## Required share of Ba replaced by Sr for a given band gap of BaSnO3 (cubic perovskite)

For BaSnO3 (cubic perovskite) I looked for the share of Ba replaced by Sr that gives a band gap of 2.5 eV, accepting a deviation of up to 0.1 eV. The calculations were done with HSE06@PBE in GPAW. The geometries come from an earlier relaxation with PBE. My runs are limited to 0, 33.3, 66.7 and 100 %.

Starting point: 0 %, with a result of 2.1 eV.

I began at one end of the available settings. The value was too low, so the only settings left to try were on one side, and I continued with 33.3 %. It gave 2.3 eV.

A straight line through the last two runs reaches the target at about 67 %. The nearest available setting is 66.7 %, which gives 2.5 eV.

This is close enough to the target of 2.5 eV, and the search ends after three runs.